### Tuning the band gap of ZnCu2SiTe4 (I-42m) by biaxial strain in the (001) plane

The aim was to find the biaxial strain in the (001) plane at which the band gap of ZnCu2SiTe4 (I-42m) came to 1.119 eV, within 0.007 eV. The runs used HSE06 in VASP. Only a fixed set of settings was available for the simulations: 0, +0.8, +1.6 and +2.4 %.

The initial run was made at +1.6 % and gave 1.085 eV. Too low, and with only one point the direction was unknown. A second run at +2.4 % gave 0.989 eV. That step went the wrong way, so the next run was at 0 %, on the other side. It gave 1.124 eV. This result fell within the tolerance, so no further runs were needed. In all, the search took three runs. Interpolating between the runs, exactly 1.119 eV would have been reached at about +0.205 %.